We want to find, among 11 crystals of space group I4/mmm, a crystal with a volume per atom of 12.250 Å³, allowing 0.300 Å³ either way. The volume per atom is calculated for one candidate after another with r2SCAN in the unnamed plane-wave code. Before starting, it helps to list what we already know: the mean atomic mass of every candidate.

| candidate | mean atomic mass (u) |
|---|---|
| Au3Pd | 174.3 |
| Cd3Br4F2 | 77.2 |
| Cr2Al | 43.7 |
| LaPt2B2C | 93.8 |
| WSi2 | 80.0 |
| TiNb4N5 | 49.0 |
| ScPd7As2 | 94.0 |
| Ta8W | 181.3 |
| Ba2SiO4 | 52.4 |
| NiCu3 | 62.3 |
| Zn3Ge2As2O2 | 58.1 |

Earlier results for crystals of space group I4/mmm show that those with a higher mean atomic mass mostly have a larger volume per atom. We can use this to guide our choice.

The first candidate is Ta8W, and its volume per atom comes out as 17.776 Å³. We are above the target, so we go to ScPd7As2, whose mean atomic mass of 94.0 u is lower. This gives 16.309 Å³. The result is above the target. Following the rule of thumb, we move to a lower mean atomic mass and choose Zn3Ge2As2O2 (58.1 u), which gives 15.703 Å³. To bring the value down toward the target, we try Cr2Al, with a lower mean atomic mass of 43.7 u. The result is 12.351 Å³. The search ends with Cr2Al, at 12.351 Å³. That meets the target, and it needed four runs.